**Search for a target density among crystals that contain tellurium**

Among 14 crystals that contain tellurium, I want the one whose density comes to 6.20 g/cm³ within 0.20 g/cm³. The density is calculated with SevenNet-0+D3(BJ) in SevenNet, candidate by candidate. For all candidates the mean atomic mass is known beforehand, as listed here:

```
candidate,structure,mean atomic mass (u)
ScSb3Te4Se2,R3m,108
Mg4TeSeS2,P3m1,46
W4Te3S5,P3m1,107
LaTeF,P4/nmm,95
Ga8Te3Se3S2,Cm,78
MgHgTe2,P3m1,120
GaCuTe2,I-42d,97
RbK3Na4Te4,P-43m,67
PrBiTe2Cl2,P4mm,113
Bi2Te3,R3m,160
GaIn3Te2Se2,P3m1,103
Hg4TeSe3,P3m1,146
ZnBe3Te4,P-43m,75
Al4Te2SeS,P3m1,59
```

My choice follows earlier results for crystals that contain tellurium, in which a higher mean atomic mass mostly came with a higher density.

I start with GaIn3Te2Se2: 5.51 g/cm³. Too low. I switch to a higher mean atomic mass, choosing PrBiTe2Cl2 at 113 u: 6.67 g/cm³. The linear estimate from the last two results is a mean atomic mass of roughly 109 u. The closest remaining candidate is ScSb3Te4Se2, at 108 u. Result: 6.21 g/cm³. This crystal meets the target of 6.20 g/cm³, and the search is over.